To find the share of Te replaced by S that brings the lattice parameter c of KLiTe (P4/nmm) to 7.225 Å within 0.030 Å, runs with PBEsol in VASP are made at several settings. Runs could be performed at 0, 25, 50, 75 and 100 % and at no other settings.

To begin with, a run at 25 % gives 7.486 Å. This is too high, and one run does not show which way to go, so a second run is made at 50 %. It gives 7.283 Å. Further along, at 100 %, the value becomes 6.911 Å, the previous step having been too short. Next comes 75 %, between 50 % and 100 %, whose results enclose the target. It gives 7.125 Å. Although the results for 50 % and 75 % enclose the target of 7.225 Å, neither lies within the tolerance, and no setting between them is available. The nearer one, 50 %, gives 7.283 Å. Interpolating linearly suggests a setting of about 59 %.